## The minimum direct gap of SnSiO4 (Cmmm) as a function of the biaxial strain in the (100) plane

This part of the report searches for the biaxial strain in the (100) plane that gives SnSiO4 (Cmmm) a minimum direct gap of 4.565 eV, within 0.040 eV, based on calculations with HSE06@PBE in GPAW 26.7.0. Before these calculations, the structures of the crystals had been relaxed with a different method, PBEsol. Only the settings -4.5, -3, -1.5 and 0 % were available for the runs.

I started with a run at 0 %, which gives 4.035 eV. A value below the target was obtained in the first run, which used a setting at one end of the range. The search is therefore continued on the one remaining side, with -3 %. The result is 4.543 eV. That is within the tolerance, so this run concluded the search.